The question for this entry: which of 10 crystals that contain nitrogen has a density of 5.7 g/cm³, within 0.1 g/cm³? We calculate the density with LDA in GPAW, one candidate at a time. We have the mean atomic mass for all candidates in hand. Here it is.

```
candidate         mean atomic mass (u)
SiGe5N8 (Pm)                      35.9
Ga2PN (P-4m2)                     46.1
Si3N4 (Fd-3m)                     20.0
GaN (P4_2/mnm)                    41.9
GaBN2 (Pmm2)                      27.1
AlP2N3 (P-3m1)                    21.8
ScAl3N4 (Pm-3m)                   22.7
B2SbN (P3m1)                      39.3
TaNbCN (Pmm2)                     75.0
Y3ScGa2N6 (C2/m)                  44.6
```

For crystals that contain nitrogen, earlier results show a density that is mostly higher where the mean atomic mass is higher. We let this guide which candidate to try.

The first candidate is SiGe5N8. Its density comes out as 5.0 g/cm³. Too low. The next candidate is GaN, with a higher mean atomic mass of 41.9 u, and it gives 5.8 g/cm³. That is close enough to 5.7 g/cm³, and this crystal is the one we were after.